Which strain along [0001] under uniaxial stress gives GaB3Sb2As2 (P3m1) a transverse strain of -0.080 % within 0.020 %? Runs with PBEsol in VASP answer this. Runs are possible only at -1.6, -0.8, +0.8 and +1.6 %.

The first run, at -1.6 %, gives 0.206 %. The result is too high, and a crystal that is stretched in one direction usually shrinks across it. The search therefore continues with -0.8 %, giving 0.100 %. By a straight line through the last two runs, the target lies at about +0.56 %. Run at +0.8 %, the nearest available: -0.092 %. The search is complete after three runs, as this result lies within tolerance.